Calculations with r2SCAN in VASP are used to find, among 12 crystals of space group P6_3mc, one whose band gap is 1.7 eV within 0.2 eV. Candidates are taken one at a time. For each candidate, the formation energy is already known from previous calculations and is tabulated below.

| candidate | formation energy (eV/atom) |
|---|---|
| LaAuSn | −0.97 |
| ZnHg3S4 | −0.38 |
| NbAlWC | −0.33 |
| RbCdCl3 | −1.72 |
| CaHClO | −2.35 |
| RbCdBr3 | −1.55 |
| CaAlSbO | −1.82 |
| CdPbSe2 | −0.63 |
| GePb3C2 | 1.13 |
| AlGa2As3 | −0.50 |
| HgS | −0.19 |
| SrGeO3 | −2.39 |

Earlier results for crystals of space group P6_3mc show that those with a higher formation energy mostly have a smaller band gap. This trend, which holds for crystals of space group P6_3mc, guides the choice of candidates.

For HgS, the first candidate, the band gap comes out at 0.0 eV. This is too low, so the next candidate has a lower formation energy: LaAuSn, with −0.97 eV/atom. It gives 0.0 eV. The result is below the target, which points to a crystal with a lower formation energy. CaAlSbO, whose formation energy is −1.82 eV/atom, gives 1.7 eV. The search therefore ends here, after three runs, with this crystal as the answer.